This report follows a search among 8 films with (11-20) faces. The target is a surface energy of 0.63 J/m² within 0.03 J/m², and we calculate each candidate with MACE-MPA-0 in MACE.

The table shows the mean nearest-neighbour distance of every candidate, taken from earlier calculations.

```
candidate,crystal structure,film,mean nearest-neighbour distance (Å)
AgSbTeSe(11-20),P3m1,4.2 Å,2.651
PbSbAsO6(11-20),P312,10.4 Å,1.931
Cd2SeS(11-20),R3m,4.3 Å,2.530
TlBiSe2(11-20),R-3m,4.3 Å,2.836
SrZrO2(11-20),R3m,7.3 Å,2.119
Nb4C3(11-20),R3m,7.8 Å,2.122
GaP(11-20),wurtzite,5.7 Å,2.337
CdGeN2(11-20),P3m1,4.9 Å,1.919
```

Among films with (11-20) faces, a larger mean nearest-neighbour distance mostly goes with a lower surface energy, according to earlier results. The search uses this to pick candidates.

We start with Cd2SeS(11-20), which gives 0.22 J/m². To bring the value up, we take GaP(11-20), a crystal with a smaller mean nearest-neighbour distance of 2.337 Å. The result is 0.65 J/m². With this result the crystal matches 0.63 J/m², and the search stops after two runs.